MnFe2Co8Ni (Cmm2): finding the biaxial strain in the (001) plane that gives the wanted volume per atom

The question here is which biaxial strain in the (001) plane gives MnFe2Co8Ni (Cmm2) a volume per atom of 10.97 Å³, within 0.02 Å³. I calculated it with MEAM in LAMMPS. The only settings available for runs are -3.6, -2.4, -1.2 and 0 %.

Starting at 0 %, I get 11.28 Å³. The result so far is too high. Since stretching a crystal usually gives it more volume, I moved to -2.4 %, which gives 11.02 Å³. I kept going the same way, to -3.6 %, and got 10.90 Å³. Between -3.6 % and -2.4 % there is no further setting to try, and neither result is close enough to 10.97 Å³. The nearer of the two is -2.4 %, at 11.02 Å³. If the result changed linearly between them, the target would be reached near -2.9 %.